The question here is at which strain along [0001] under uniaxial stress the volume per atom of W2N3 (P6_3/mmc) reaches 11.38 Å³, within 0.02 Å³. We answer it with r2SCAN+D3(BJ) calculations in the unnamed code. Keep in mind that runs are possible only at 0, +1.2, +2.4 and +3.6 %, and at no other setting.

At +3.6 %, our first calculation comes out at 11.51 Å³. The result is too high. It helps to recall that stretching a crystal usually gives it more volume. Following that, we try +1.2 %, which gives 11.25 Å³. The linear estimate from the last two runs is about +2.4 %. We take +2.4 %, the nearest setting we have, which gives 11.38 Å³. That is within the tolerance, and the search stops after three runs.